## Screening crystals that contain scandium for a target elastic constant C12

For 12 crystals that contain scandium, the elastic constant C12 is calculated with rev-vdW-DF2 in CP2K 2026.2, candidate by candidate, until one reaches 36.99 GPa within 4.00 GPa.

Earlier calculations provide the formation energy for the candidates as follows.

| candidate | structure | formation energy (eV/atom) |
|---|---|---|
| ScCd | CsCl type | -0.307 |
| ScGaN2 | R-3m | -1.150 |
| ScNbBr2N2 | P-6m2 | -0.962 |
| Sc2Te2Se | R-3m | -1.471 |
| ScB2 | P6/mmm | -0.899 |
| ScInN2 | P3m1 | -0.900 |
| ScAl | CsCl type | -0.473 |
| Sc3GaC | Pm-3m | -0.745 |
| ScGe2SbTe5 | R3m | -0.422 |
| Sc3GaSi | Pm-3m | -0.167 |
| Sc3InC | Pm-3m | -0.750 |
| Sc3GaGe | Pm-3m | -0.156 |

Among crystals that contain scandium, a higher formation energy mostly goes with a lower elastic constant C12, according to earlier results. This guides the choice of candidates.

The first run, for Sc3InC, yields an elastic constant C12 of 41.98 GPa.

With the value too high, Sc3GaC follows, with a higher formation energy of -0.745 eV/atom. It yields 37.32 GPa.

This crystal is the one that was looked for, and the search ends after two runs.